### Selecting from films with (10-10) faces a crystal with a required ionisation energy

Which of 8 films with (10-10) faces has an ionisation energy of 4.52 eV, within 0.04 eV? To find out, the ionisation energy was calculated for one candidate after another with WC in GPAW. The geometries come from an earlier relaxation with PBEsol. Earlier calculations give the band gap for every candidate, as shown in the following table.

| candidate | crystal structure | film | band gap (eV) |
|---|---|---|---|
| CdTe(10-10) | wurtzite | 15.8 Å | 1.1 |
| ScAuO2(10-10) | P6_3/mmc | 8.4 Å | 1.9 |
| InAs(10-10) | wurtzite | 14.9 Å | 0.4 |
| AlAs(10-10) | wurtzite | 10.4 Å | 1.5 |
| BP(10-10) | wurtzite | 11.0 Å | 0.6 |
| SiO2(10-10) | P3_221 | 11.4 Å | 2.6 |
| InSb(10-10) | wurtzite | 8.0 Å | 0.7 |
| ZnSe(10-10) | wurtzite | 6.9 Å | 1.9 |

In earlier results for films with (10-10) faces, the band gap and the ionisation energy mostly rise together, with a larger band gap going with a higher ionisation energy, and this guided the choice.

First, ZnSe(10-10) was calculated, and the result is 5.72 eV. As this is too high, a crystal with a smaller band gap was needed, and InSb(10-10), at 0.7 eV, gives 4.51 eV. The result is within the tolerance of the target, which means this is the crystal being looked for. The search took two runs.